Which of 16 zinc vacancies has a defect formation energy of 3.18 eV, within 0.10 eV? Candidates are calculated one after another with PBE, run in Quantum ESPRESSO.

Values of outward shift of the neighbours from earlier calculations are given for each candidate in the table below.

| candidate | crystal structure | defect | mean outward shift of neighbours (Å) |
|---|---|---|---|
| Zn2SeS | P3m1 | Zn vacancy (next to 1 S and 3 Se), cell of 35 atoms | −0.12 |
| Zn2Cd3SeS4 | R3m | Zn vacancy (next to 3 S and 1 Se), cell of 29 atoms | 0.02 |
| Ti2Zn | I4/mmm | Zn vacancy, cell of 26 atoms | −0.01 |
| Zn3CdO4 | P3m1 | Zn vacancy (site 1 of 3), cell of 31 atoms | 0.20 |
| ZnSnAs2 | P3m1 | Zn vacancy, cell of 35 atoms | −0.17 |
| ZnTe | wurtzite | Zn vacancy, cell of 35 atoms | −0.15 |
| Zn4SeS3 | P3m1 | Zn vacancy (site 2 of 4), cell of 31 atoms | −0.07 |
| MgZnO2 | Pmn2_1 | Zn vacancy, +0.8% biaxial strain in the (001) plane, cell of 31 atoms | 0.24 |
| MgZn5O6 | P3m1 | Zn vacancy (site 3 of 5), cell of 35 atoms | 0.28 |
| ZnS | I-4m2 | Zn vacancy, −1.2% biaxial strain in the (001) plane, cell of 31 atoms | −0.05 |
| Zn4Te2SeS | Amm2 | Zn vacancy (next to 2 S and 2 Te), cell of 31 atoms | −0.04 |
| ZnSiN2 | P3m1 | Zn vacancy, cell of 35 atoms | 0.00 |
| Mg3ZnO4 | R-3m | Zn vacancy, cell of 31 atoms | 0.08 |
| ZnCdHgS3 | P3m1 | Zn vacancy, cell of 23 atoms | 0.03 |
| ZnCdTeSe | Cm | Zn vacancy, +2.25% biaxial strain in the (11-20) plane, cell of 31 atoms | −0.09 |
| ZnAu | CsCl type | Zn vacancy, cell of 31 atoms | −0.05 |

Among zinc vacancies, a larger outward shift of the neighbours has mostly gone with a higher defect formation energy in earlier results. The choice is guided by this.

First candidate: the Zn vacancy in ZnAu. Result: 0.10 eV.

The value lies below the target. A larger outward shift of the neighbours is therefore sought, and the Zn vacancy in Zn3CdO4, at 0.20 Å, gives 5.08 eV.

A straight line through the last two results puts the target at an outward shift of the neighbours of about 0.10 Å. Of those left, the Zn vacancy in Mg3ZnO4 comes nearest (0.08 Å) and gives 5.17 eV.

The result for the Zn vacancy in Mg3ZnO4 moved away from the target, against the rule of thumb. So the outward shift of the neighbours is not all that counts. The search continues. To bring the result down, the Zn vacancy in Zn4Te2SeS is calculated next, with a smaller outward shift of the neighbours of −0.04 Å. It gives 2.28 eV.

From a straight line through the two latest results, an outward shift of the neighbours of about 0.00 Å is expected to meet the target. The Zn vacancy in ZnSiN2, with 0.00 Å, is nearest among the remaining ones. Result: 3.08 eV.

This crystal meets the target. The search was completed in five runs.